The question is which of 9 crystals that contain hydrogen has a band gap of 2.319 eV, within 0.090 eV. I calculated the band gap for one candidate at a time, with PBEsol in VASP.

Earlier calculations give the formation energy of each candidate. Here they are:

\begin{tabular}{lrr}
\hline
candidate & structure & formation energy (eV/atom) \\
\hline
Ba2CuH6 & Cmce & -0.359 \\
LaAlH6 & R-3m & -0.386 \\
LiSrH3 & cubic perovskite & -0.570 \\
Li4PH & I4\_1/a & -0.532 \\
TiSnH6 & Fm-3m & 0.364 \\
NaAgH2O2 & P2\_12\_12 & -0.951 \\
CaHgH3 & R3c & -0.119 \\
Cs2LiGaH4F2 & C2/m & -1.119 \\
EuH2 & fluorite & -0.634 \\
\hline
\end{tabular}

Among crystals that contain hydrogen, a higher formation energy mostly goes with a smaller band gap. That is what earlier results show. It guided my choice here.

I started with Ba2CuH6, which gives 0.000 eV. The value is too low. Next came Cs2LiGaH4F2, with a lower formation energy of −1.119 eV/atom. That gives 2.313 eV. This is the one. The search among the crystals stops here.